The task is to find the biaxial strain in the (0001) plane at which the basal-plane Drude plasma energy of Zr (hcp) reaches 4.026 eV, within 0.004 eV. Calculations with PBEsol in the unnamed code answer it. Settings are fixed in advance. They are -1, 0, +1 and +2 %, and runs are possible at these only.

The first run is at 0 %. It gives 3.938 eV. The value is below the target. One run does not show which way to go. So a second run is made at +2 %, giving 4.025 eV. The target is met. The search ends here, after two runs.